The task is to find, among 15 crystals of space group Pm-3n, a crystal with a Debye temperature of 480.9 K within 7.0 K. We use PBEsol in the unnamed code and treat the candidates one by one. The following table gives, for every candidate, the mean nearest-neighbour distance known from earlier calculations.

```
candidate  mean nearest-neighbour distance (Å)
Mo3Ge                                   2.5265
Ta3Ir                                   2.6325
Nb3Sb                                   2.6956
Nb3Si                                   2.6052
Ta3Pd                                   2.6432
Ta3Pt                                   2.6433
Mn3As                                   2.3061
AlW3                                    2.5499
GaRe3                                   2.5081
Nb3Ni                                   2.5900
Nb3Ir                                   2.6319
Mn3Ge                                   2.2995
RhMo3                                   2.5356
Mo3Si                                   2.5015
Nb3Bi                                   2.7330
```

The choice of the next candidate follows a trend seen in earlier results for crystals of space group Pm-3n: a larger mean nearest-neighbour distance mostly comes with a lower Debye temperature.

The first candidate is Nb3Sb, and its Debye temperature comes out as 394.0 K. Since the result falls short of the target, the next candidate has a smaller mean nearest-neighbour distance. We take RhMo3 (2.5356 Å) and find 425.8 K. The value lies below the target. We therefore choose Mo3Si, with a smaller mean nearest-neighbour distance of 2.5015 Å, and obtain 533.4 K. A straight line through the last two results puts the target at a mean nearest-neighbour distance of about 2.5181 Å. Among the remaining candidates, Mo3Ge comes nearest (2.5265 Å), and it gives 483.6 K. Here the result agrees with the target of 480.9 K, which identifies this crystal as the one sought.